# The Young's modulus of PbS (rock salt) as a function of share of Pb replaced by Mg

Calculations with PET-OMAD-S, done in UPET 0.3.1, are used to find the share of Pb replaced by Mg at which the Young's modulus of PbS (rock salt) comes to 76.83 GPa, within a tolerance of 3.00 GPa. For reference, the available settings are 0, 25, 75 and 100 %, and no others.

We begin at 100 %, which gives 129.70 GPa. A value above the target at the outermost setting leaves settings on one side only. The next, 25 %, yields 77.63 GPa. The result meets the target within the tolerance, which ends the search after two runs.